Finding the strain along [100] under uniaxial stress at which Ti2V2Si3Ge (Pm) reaches a given uniaxial stress

The question is at which strain along [100] under uniaxial stress the uniaxial stress of Ti2V2Si3Ge (Pm) reaches -4.9 GPa, within 0.7 GPa. I answered it with r2SCAN calculations in VASP. Settings other than -2.4, -1.2, +1.2 and +2.4 % cannot be run.

At +1.2 %, the first run gives 3.1 GPa. The value so far is too high. Since more stretching needs more tensile stress, the next run was -1.2 %, which gave -3.4 GPa. The last step went the right way but not far enough, so the next run is at -2.4 %, further on. It gives -7.1 GPa. Between the neighbouring settings -2.4 % and -1.2 %, the result crosses -4.9 GPa, but neither one is within the tolerance. So no available setting meets the target. The closest result is -3.4 GPa, from -1.2 %. Linear interpolation puts -4.9 GPa at about -1.7 %.

Here are the runs, in the order in which they were made:

| strain (%) | uniaxial stress (GPa) |
|---|---|
| 1.2 | 3.1 |
| -1.2 | -3.4 |
| -2.4 | -7.1 |